Runs with BLYP+D3(BJ) in SIESTA are used to find the pressure at which H4C4NO (C2/c) has an effective electron mass of 1.505 mₑ, to within 0.050 mₑ. Each structure had first been relaxed with r2SCAN+D3(BJ). Calculations are available only at the following settings: 0, 1.5, 3 and 4.5 GPa.

A first calculation at 0 GPa gives 2.471 mₑ.

With the first value too high at an end of the available range, all remaining settings lie on one side of it. Next comes 3 GPa, at which the result is 1.673 mₑ.

The change was in the right direction but too small. Going on to 4.5 GPa gives 1.515 mₑ.

This is within the tolerance, and the search ends after three runs.

The complete record of these runs follows, arranged in the order in which they were performed.

\begin{tabular}{lr}
\hline
pressure (GPa) & electron mass (mₑ) \\
\hline
0 & 2.471 \\
3 & 1.673 \\
4.5 & 1.515 \\
\hline
\end{tabular}